Among 14 crystals of space group Pmm2, I searched for the one whose volume per atom is 10.03 Å³, with a tolerance of 0.40 Å³. I calculated the volume per atom for each candidate in turn using SevenNet-l3i5 in SevenNet.

Before calculating anything, I listed the known mean atomic mass of every candidate.

```
candidate    mean atomic mass (u)
TiPbSeO2                    73.21
Ti2NbCo8W                   70.33
ZrHfSi2O8                   37.82
CaSn2PbO6                   58.07
AlIn3As4                    83.89
BaCaSn2O6                   51.08
CoNiSi2                     43.45
LiZrNbAu                    97.01
MnCoPd3Pt3                 127.30
Ag5PdSn2                   110.40
BaSr3Sn4O12                 53.35
Ni3Ag2AuSn2                103.28
HfTi2WSi4                   71.30
TaVN2                       64.98
```

My choice was guided by a trend in earlier results for crystals of space group Pmm2: those with a higher mean atomic mass mostly also have a larger volume per atom.

The search started with Ti2NbCo8W, whose volume per atom turned out to be 12.30 Å³. This was too high, so I chose a crystal with a lower mean atomic mass next: CaSn2PbO6, whose mean atomic mass is 58.07 u. It gave 14.03 Å³. For CaSn2PbO6, the value went in the wrong direction, which shows that the mean atomic mass alone does not decide the result. I kept on with the search. To bring the result down, I went to ZrHfSi2O8, which has a lower mean atomic mass (37.82 u). Its result was 9.78 Å³. I took this crystal as the answer, having made three runs.